**Picking from crystals of two elements by volume per atom**

Goal: which of 11 crystals of two elements has a volume per atom of 49.85 Å³, within 1.00 Å³? Volume per atom calculated one candidate at a time, with PBE in VASP.

Candidates and their mean atomic mass, known in advance:

```json
[
  {"candidate": "HgO", "structure": "P6/mmm", "mean atomic mass (u)": 108},
  {"candidate": "IrAs", "structure": "CsCl type", "mean atomic mass (u)": 134},
  {"candidate": "ZnBi3", "structure": "P6_3/mmc", "mean atomic mass (u)": 173},
  {"candidate": "Al2Ru", "structure": "I4/mmm", "mean atomic mass (u)": 52},
  {"candidate": "CsI", "structure": "zinc blende", "mean atomic mass (u)": 130},
  {"candidate": "LaHf3", "structure": "Cu3Au type", "mean atomic mass (u)": 169},
  {"candidate": "CsAs", "structure": "rock salt", "mean atomic mass (u)": 104},
  {"candidate": "SbSe5", "structure": "R-3m", "mean atomic mass (u)": 86},
  {"candidate": "Zn2N", "structure": "P3m1", "mean atomic mass (u)": 48},
  {"candidate": "Si2N", "structure": "antifluorite", "mean atomic mass (u)": 23},
  {"candidate": "Al3H2", "structure": "C2/m", "mean atomic mass (u)": 17}
]
```

For crystals of two elements, a higher mean atomic mass mostly goes with a larger volume per atom. That is from earlier results. We use it to pick the next candidate.

First candidate: Al3H2. Volume per atom: 16.68 Å³. Too low a result points to a higher mean atomic mass, and CsAs, at 104 u, is calculated next, yielding 49.98 Å³. This is the one. We stop here.